# Band gap among crystals of space group P31m that contain sulfur

The question considered here is which of 10 crystals of space group P31m that contain sulfur has a band gap of 1.813 eV, within 0.090 eV. The band gap is calculated for one candidate at a time with PBE in GPAW. The crystal structures had previously been relaxed with PBEsol, and these calculations were made on the relaxed structures. Known in advance for all candidates is the mean atomic mass, as listed here:

```
candidate      mean atomic mass (u)
Ga2InCu3Se3S3                    65
Mg3TeS2                          44
Mg3SeS2                          36
Zn6Te3SeS2                       77
GaIn2Cu3Se3S3                    69
Cd3SeS2                          80
Cd6Te3SeS2                      100
Mg3Zn2CdSe3S3                    54
Hg6Te3SeS2                      144
Mg3ZnCd2Se3S3                    58
```

The selection is guided by a trend found earlier for crystals of space group P31m that contain sulfur: those with a higher mean atomic mass tend to have a smaller band gap. The first calculation concerns Mg3ZnCd2Se3S3, and the result is 1.638 eV. As the result falls short of the target, the next candidate should have a lower mean atomic mass. Mg3Zn2CdSe3S3, with 54 u, gives 1.830 eV. Its value lies within the tolerance, and this crystal is accordingly the one that was sought. The search required two runs.